### Control of the density of Pr2CuS4 (I4/mmm) through the pressure

At which pressure does the density of Pr2CuS4 (I4/mmm) come to 5.574 g/cm³, within 0.009 g/cm³? We answered this with PBEsol calculations in VASP. Only 0, 1, 2 and 3 GPa are available as settings for the runs.

At 3 GPa, the result is 5.760 g/cm³. The current result is too high. Because pressure raises the density, the search moved to 1 GPa, which gave 5.641 g/cm³. From a straight line through the last two results, the target lies at about -0.1 GPa. At 0 GPa, the closest setting, the value is 5.579 g/cm³. This meets the target within the tolerance. The search required three runs.

The table below lists all runs in the order in which they were made.

| pressure (GPa) | density (g/cm³) |
|---|---|
| 3 | 5.760 |
| 1 | 5.641 |
| 0 | 5.579 |